The task is to find, among 12 crystals that contain magnesium, one with a formation energy of -1.6028 eV/atom (within 0.0600 eV/atom). Candidates are calculated one by one using PBE+D3(BJ) in VASP 6.6.1.

Earlier calculations give the mean nearest-neighbour distance for each candidate:

| candidate | mean nearest-neighbour distance (Å) |
|---|---|
| MgHgI4 (P2_1/m) | 2.77 |
| MgCd3O4 (P-43m) | 2.07 |
| MgHg2SnO5 (P3m1) | 2.19 |
| Mg2SnO4 (spinel) | 2.01 |
| Mg2CdSn3O6 (P4mm) | 2.13 |
| MgZnCl4 (P2/m) | 2.48 |
| MgSbSe3 (R-3) | 2.56 |
| LiMgSb (P4/nmm) | 2.78 |
| Mg2BrCl3 (C2/m) | 2.53 |
| CaMgPI (R3m) | 2.79 |
| MgZnCl4 (C2/m) | 2.48 |
| Mg2AsBr (R3m) | 2.55 |

The choice is guided by earlier results for crystals that contain magnesium. There, crystals with a larger mean nearest-neighbour distance mostly had a higher formation energy.

The first candidate is MgHgI4. Its formation energy comes out at -0.9160 eV/atom. That is too high, so next is a crystal with a smaller mean nearest-neighbour distance. This is MgZnCl4 (P2/m), at 2.48 Å, and it gives -1.5868 eV/atom. This is the crystal we were looking for, so the search stops here.